The aim here is to find the biaxial strain in the (001) plane that gives Co3RhRu4 (Pmm2) a mean nearest-neighbour distance of 2.5087 Å, within 0.0030 Å. I ran the calculations with PBEsol in VASP. The available settings are -2, -1, 0, +1 and +2 %. No runs are possible between or beyond these values.

At 0 %, the first run gave 2.5421 Å. The value so far is too high. Since stretching a crystal usually moves its atoms apart, I moved to −1 %, which gave 2.5273 Å.

The last two runs put the target at about −2.3 % on a straight line. At −2 %, the nearest available setting, I got 2.5105 Å. Since this lies within the tolerance, no further runs were needed. The search took three runs in total.